Which of these 12 films with (110) faces has an ionisation energy of 7.35 eV, within 0.20 eV? The ionisation energy is calculated with PBEsol in GPAW, one candidate at a time. Here are the candidates together with their band gap, as found in earlier calculations.

| candidate | crystal structure | film | band gap (eV) |
|---|---|---|---|
| YAsO4(110) | I4_1/amd | 10.0 Å | 3.5 |
| LiGaSe2(110) | I-42d | 10.4 Å | 2.3 |
| MgF2(110) | rutile | 9.8 Å | 5.9 |
| Y2Si2O7(110) | C2/m | 16.1 Å | 4.3 |
| SrSe(110) | rock salt | 13.2 Å | 1.8 |
| NaC(110) | I4_1/acd | 9.5 Å | 3.3 |
| TaBO4(110) | I4_1/amd | 6.6 Å | 3.3 |
| GaAs(110) | zinc blende | 16.3 Å | 0.8 |
| RbH(110) | rock salt | 10.5 Å | 2.1 |
| ZnSe2(110) | Pa-3 | 8.8 Å | 0.9 |
| InAs(110) | – | 9 Å, As at the surface | 0.8 |
| TiO2(110) | I4_1/amd | 5.3 Å | 2.9 |

As a guide, earlier results show that films with (110) faces with a larger band gap mostly have a higher ionisation energy.

The search starts with InAs(110), which gives 4.92 eV. That is too low, so the next candidate has a larger band gap: TiO2(110), with 2.9 eV. It gives 7.26 eV. The result falls within the tolerance, so this crystal is the answer and no more candidates need checking.